This section searches for the strain along [100] under uniaxial stress at which TiO2 (I4_1/amd) has a mean nearest-neighbour distance of 1.9305 Å, within 0.0007 Å. The runs use Buckingham in LAMMPS 22 Jul 2025. No values are stored for settings other than -0.75, 0, +0.75 and +1.5 %.

The first run, at 0 %, gives 1.9275 Å. It is known that stretching a crystal usually moves its atoms apart. With the current value too low, the next setting is +1.5 %, and it gives 1.9342 Å. Following a straight line through the last two points, the target should be reached near +0.67 %. At +0.75 %, the closest available setting, the result is 1.9307 Å. This is within the tolerance, so the search ends here.